At which biaxial strain in the (001) plane does the volume per atom of Hf2TaNbGe4 (Pmmm) come to 17.3 Å³, within 0.1 Å³? I answered this with PET-MAD-S 1.6 calculations in UPET 0.3.1. The settings are limited to -1.2, 0, +1.2 and +2.4 %, so any run has to use one of them.

The first run, at 0 %, gave 17.6 Å³. At this point the result was too high. It is known that stretching a crystal usually gives it more volume, and that told me which side to search on. The next setting was -1.2 %, with a result of 17.3 Å³. Since this lies within the tolerance, no further runs were needed. The search took two runs in total.